This search concerns In2Ni6BiSb (Pmm2): which biaxial strain in the (100) plane brings its volume per atom to 16.07 Å³, within 0.02 Å³? Each run is a calculation with PBEsol in SIESTA. The available settings are limited to -1, -0.5, 0, +0.5 and +1 %, and no runs can be made at other values.

The search begins at 0 %, with a result of 15.89 Å³.

The value obtained is too low. Physically, stretching a crystal usually gives it more volume. The search accordingly proceeds to +1 %, with a result of 16.06 Å³. This meets the target: at +1 %, the value is 16.06 Å³. In all, two runs were made.